Using HSE06@PBE in GPAW 26.7.0, we calculate the minimum direct gap of one candidate at a time, looking among 14 crystals of space group C2/m for one that gives 1.0 eV within 0.2 eV. The structures used here were relaxed beforehand with r2SCAN, another method.

Before starting, it helps to list what we already know: the mean atomic mass of every candidate.

```
candidate    mean atomic mass (u)
Hf3SnO8                     65.18
Pb4Te3S                    155.46
Mg3Zn2Pb3S8                 67.61
Al4GeO8                     23.73
ZrSi2GeO8                   29.00
SiGe                        50.36
Mg2Bi2O7                    52.60
Mg2As2O7                    28.22
CaH2CClO3                   17.19
LiAsSe2                     59.95
Mg2Sb2O7                    36.74
Y2Hf2O7                     58.80
Mg2P2O7                     20.23
Hf2N2O                      80.20
```

Earlier results for crystals of space group C2/m show that those with a higher mean atomic mass mostly have a smaller minimum direct gap. We can use this to guide our choice.

Our first calculation is for Al4GeO8, with a result of 6.0 eV. The result is above the target. Following the rule of thumb, we move to a higher mean atomic mass and choose Hf2N2O (80.20 u), which gives 3.5 eV. We are above the target, so we go to Pb4Te3S, whose mean atomic mass of 155.46 u is higher. This gives 1.1 eV. This is within the tolerance of the target, so this crystal is the one we were looking for.